**Finding the pressure that gives Si2GeN4 (R3m) the wanted band gap**

I searched for the pressure that gave Si2GeN4 (R3m) a band gap of 2.686 eV within 0.007 eV, calculating each setting with LDA in Quantum ESPRESSO. Only the settings 0, 2.5, 5, 7.5 and 10 GPa were available for runs, so I could not check anything in between.

Starting at 0 GPa, I got 2.577 eV. The result from the first run, made at an end setting, was too low. Because no setting existed past that end, the search could only continue in one direction, and 5 GPa gave 2.649 eV. The last two runs, joined by a straight line, pointed to about 7.6 GPa. The closest setting I could use was 7.5 GPa, and it gave 2.683 eV. That was within the tolerance of the target, so the search stopped there.